We look for a transverse speed of sound of 1.734 km/s, to within 0.200 km/s, among 11 crystals that contain iron, calculating the candidates one by one with PET-OMat-S in UPET 0.3.1.

For each candidate, the mean nearest-neighbour distance is available from previous calculations and is listed below.

```
candidate           mean nearest-neighbour distance (Å)
Fe2Co3Pt3 (P4mm)                                   2.54
CrFeB8 (C2/m)                                      1.78
FeNiGe2 (Pmn2_1)                                   2.35
Fe3Au (Cu3Au type)                                 2.67
MnFeCo2 (I-4m2)                                    2.48
MnFe2Co (Cmmm)                                     2.44
AlFe5Si4 (P4/mmm)                                  2.37
Mn2Fe2N (Cmmm)                                     1.90
Mg3FeB8 (Cmmm)                                     1.96
FeNi4 (C2/m)                                       2.48
Mn6FePd (Pm-3)                                     2.28
```

Among crystals that contain iron, a larger mean nearest-neighbour distance has mostly gone together with a lower transverse speed of sound in earlier results. This helps us decide which candidate to try. We start with Mn6FePd, which gives 2.660 km/s. That is too high, so next comes a crystal with a larger mean nearest-neighbour distance: MnFeCo2, whose mean nearest-neighbour distance is 2.48 Å. It gives 3.410 km/s. MnFeCo2 takes us further from the target, which the rule of thumb does not predict. The mean nearest-neighbour distance alone does not decide the outcome, so the search goes on. To bring the result down, we choose Fe3Au, whose mean nearest-neighbour distance is larger at 2.67 Å. The calculation gives 1.859 km/s. This crystal meets the target of 1.734 km/s within the tolerance, which ends the search after three runs.